### Screening crystals that contain lead for a target minimum direct gap

Among 14 crystals that contain lead, one with a minimum direct gap within 0.08 eV of 1.51 eV is sought. Calculations are performed with revPBE in GPAW for a single candidate at a time. All structures were first relaxed using PBE, and the present calculations were performed on these relaxed structures. The mean atomic mass of each candidate is already known and is listed below.

| candidate | mean atomic mass (u) |
|---|---|
| ZnPbSeS (Pmm2) | 95.90 |
| ZrTiPb2O6 (P4mm) | 64.95 |
| PbTe (rock salt) | 167.40 |
| ZrTiPb2O6 (Imm2) | 64.95 |
| Cs2SnPbI6 (P4/mmm) | 135.31 |
| ZrTiPb2O6 (R3m) | 64.95 |
| Sr2ZrPbO6 (P4/mmm) | 56.97 |
| ZrTiPb2O6 (I4mm) | 64.95 |
| ZrTiPb2O6 (Amm2) | 64.95 |
| TiSnPb2O6 (Fm-3m) | 67.70 |
| ZrTiPb2O6 (Pmm2) | 64.95 |
| ZrHfPb2O6 (P4mm) | 78.01 |
| YTaPb2O6 (P4/mmm) | 78.03 |
| BaZr2PbO6 (P4/mmm) | 62.30 |

Among crystals that contain lead, a higher mean atomic mass has in earlier results mostly gone with a smaller minimum direct gap, and the selection is guided accordingly. The search begins with TiSnPb2O6, which gives 2.56 eV. As the result exceeds the target, the next candidate should have a higher mean atomic mass. ZnPbSeS, at 95.90 u, is chosen and yields 0.56 eV. Drawing a straight line through the two most recent results, one expects the target at a mean atomic mass of roughly 82.51 u. Among those left, YTaPb2O6 (78.03 u) is nearest, and its result is 1.76 eV. On the basis of the results so far and the rule that guided the search, the wanted crystal should have a mean atomic mass between 78.03 u and 95.90 u. None of the remaining untried candidates lies in that range, so the search ends here without a match. The closest result was that of YTaPb2O6, with 1.76 eV.